For TiNbSi2Ge2 (F222), the strain along [010] under uniaxial stress is changed until the transverse strain is 0.20 %, within 0.02 %. All runs are done with PBE in CP2K. Only the values -2, -1, +1 and +2 % can be sampled in the calculations.

At +2 %, the first run gives -0.19 %. The last value was too low. It is known that a crystal that is stretched in one direction usually shrinks across it. This points to -1 % as the next setting. The run gave 0.10 %.

A straight line through the last two runs reaches the target at about -2.0 %. The nearest available setting is -2 %, which gives 0.20 %. At -2 %, the value is 0.20 %. This meets the target of 0.20 %. The search took three runs.